For Sr2Ca2As2O (Cmm2), we search for the biaxial strain in the (100) plane that gives a band gap of 1.19 eV, with a tolerance of 0.01 eV. The calculations use rev-vdW-DF2 in CP2K 2026.2. All structures used here were first relaxed with r2SCAN. You can pick from -2, -1, 0, +1 and +2 %, and no other settings are possible for the runs.

Our starting point is +2 %, with a result of 1.21 eV. The first run used the setting at one end of the range, and its result was already too high. That leaves only the settings on one side, so the next run uses 0 %, which gives 1.16 eV.

Drawing a straight line through the last two results, the target lies near +1.2 %. The nearest available setting, +1 %, gives 1.19 eV. This value is close enough to the target, and we stop after three runs.

For reference, here are all of the runs in the order they were carried out.

```json
[
  {"strain (%)": 2, "band gap (eV)": 1.21},
  {"strain (%)": 0, "band gap (eV)": 1.16},
  {"strain (%)": 1, "band gap (eV)": 1.19}
]
```